Candidates come from a set of 10 films with (10-10) faces, and MACE-MPA-0 calculations in MACE give the surface energy of each in turn until one reaches 1.601 J/m², within 0.060 J/m². For each candidate, earlier calculations supply the mean nearest-neighbour distance, shown in the table that follows.

| candidate | crystal structure | film | mean nearest-neighbour distance (Å) |
|---|---|---|---|
| InSn(10-10) | NiAs type | 4.0 Å | 3.0323 |
| In3Ni2(10-10) | P-3m1 | 3.8 Å | 2.5375 |
| WMoGe2(10-10) | P-3m1 | 8.2 Å | 2.5463 |
| MgZnSe2(10-10) | R-3m | 5.5 Å | 2.4428 |
| InTe(10-10) | NiAs type | 11.2 Å | 3.0940 |
| Mg3Zn2CdTe6(10-10) | P31m | 13.4 Å | 2.7111 |
| NiPdSi(10-10) | P-62m | 21.1 Å | 2.3579 |
| Ni6Cu2AuSn3(10-10) | P-3m1 | 10.9 Å | 2.5215 |
| Ti2NbN3(10-10) | P-3m1 | 10.4 Å | 2.0389 |
| Ni6Ge2P(10-10) | P-62m | 10.6 Å | 2.2923 |

Among films with (10-10) faces, a larger mean nearest-neighbour distance mostly goes with a lower surface energy, according to earlier results. The search uses this to choose among the candidates.

First, we calculate Ni6Cu2AuSn3(10-10) and obtain 1.263 J/m².

The result lies below the target. We move to a smaller mean nearest-neighbour distance and take NiPdSi(10-10) (2.3579 Å), which yields 1.657 J/m².

This crystal is the one the search looks for, so the search ends here.